## Locating a wanted band gap among crystals that contain indium

Calculations with HSE06 in VASP are used to search 13 crystals that contain indium for one whose band gap comes to 0.838 eV, allowing a deviation of 0.100 eV, with one candidate calculated at a time. Structural relaxation had been performed earlier with PBEsol, and the resulting crystal structures were used as they were. The table below lists the candidates together with their mean atomic mass, which is already known.

```
candidate    structure  mean atomic mass (u)
GaInAu2S4       P222_1                    88
Ga2In3As2P3       Imm2                    73
Al2In2PN3           Cm                    45
In8Sb7As          Fmm2                   115
Sc2InN3           Immm                    41
Ga2In4As3P3         Cm                    76
K2NaInF6         Fm-3m                    33
GdInO3            P3m1                    64
YScInN3           Cmmm                    48
In2Ag2Te3S          C2                   108
Al3Ga2InP6          Cm                    43
GaIn3SbP3         Amm2                    79
AlGaIn2Sb4        Pmm2                   102
```

Earlier results for crystals that contain indium show that those with a higher mean atomic mass mostly have a smaller band gap, and this trend guides the choice of candidates.

Starting with Al3Ga2InP6, the calculation gives a band gap of 2.195 eV. The result lies above the target, so the next candidate should have a higher mean atomic mass. This is GdInO3, whose mean atomic mass is 64 u, and it yields 3.215 eV. The result for GdInO3 moved away from the target, contrary to the rule of thumb, which shows that the mean atomic mass is not all that counts. The search nevertheless continues. Because the value exceeds the target, AlGaIn2Sb4 is tried next, since its mean atomic mass of 102 u is higher. It returns 0.880 eV. The target is met by AlGaIn2Sb4, whose value of 0.880 eV was reached after three runs.